This problem asks for the share of Pb replaced by V that brings the lattice parameter c of PbSe2 (I4/mcm) to 7.56 Å, within 0.01 Å. Each run is an r2SCAN calculation in the unnamed code. Calculations can be carried out only at the following settings: 0, 6.25, 12.5 and 25 %.

The initial calculation at 0 % yields 7.80 Å. The first run, at the extreme setting, gave a value that was too high, which leaves only one direction open. The run at 12.5 % comes next and yields 7.71 Å. The last step was in the right direction but not large enough, and the next run, at 25 %, gives 7.56 Å. This is within the tolerance, and the search ends here.